For CdI2 (single layer), we search for the biaxial strain in its plane that yields a band gap of 2.513 eV, allowing a deviation of 0.007 eV. Each trial is a calculation with PBE in FLEUR. The structures used here were not relaxed with the same method but had been relaxed beforehand with PBEsol. Runs can be made at 0, +1, +2 and +4 %, but not at values in between or beyond these.

A first calculation at +2 % returns 2.595 eV. The value so far lies above the target. Since one run cannot show the direction to go, we try +1 % next and obtain 2.559 eV. A straight line through the last two runs reaches the target at about −0.3 %. The nearest available setting is 0 %, and there the result is 2.517 eV. With this result inside the tolerance, the search stops, having taken three runs in total.